**Selecting from point defects in crystals that contain tin by their maximum atomic orbital moments**

The search concerns 11 point defects in crystals that contain tin, and the goal is a maximum atomic orbital moment of 0.132 μB, within 0.006 μB. With PBEsol+SOC in VASP, the candidates are calculated one at a time. The structures used here are those obtained from a preceding relaxation with r2SCAN. The table that follows lists the maximum atomic spin moment of each candidate, taken from earlier calculations.

```
candidate,crystal structure,defect,max. spin moment of an atom (μB)
Ba2TiSnO6,Fm-3m,4.17% P,0.31
SiGe3Sn2N8,R3m,"Ge vacancy, cell of 27 atoms",0.50
CsRbSnI6,F-43m,"Fe-doped, cell of 36 atoms",3.36
Si2SnN4,Cc,"Sn vacancy, cell of 27 atoms",0.55
Cu2ZnSnS4,I-4,"Co-doped, cell of 32 atoms",2.04
Cd2SnO4,Pbam,"Sn vacancy, cell of 27 atoms",0.57
SiGe4SnN8,I-4,"In-doped, cell of 28 atoms",0.30
NiSnF6,R-3,"In-doped, cell of 32 atoms",1.83
MgSnAsP,I2_12_12_1,"Ge-doped, cell of 32 atoms",0.23
Au5Sn,R32,"Mn-doped, cell of 24 atoms",4.01
SnO2,rutile,6.25% As,0.34
```

In the search that follows, one guide is the trend seen earlier for point defects in crystals that contain tin: where the maximum atomic spin moment is larger, the maximum atomic orbital moment is mostly larger as well.

For the Sn vacancy in Si2SnN4, the first candidate, the calculation gives 0.003 μB. Being too low, the value points to a larger maximum atomic spin moment. Accordingly, Fe-doped CsRbSnI6 (3.36 μB) is calculated next, giving 0.142 μB. This is too high, so a crystal with a smaller maximum atomic spin moment comes next: Co-doped Cu2ZnSnS4, with 2.04 μB. It gives 0.129 μB. With this result inside the tolerance, the search among the crystals stops here.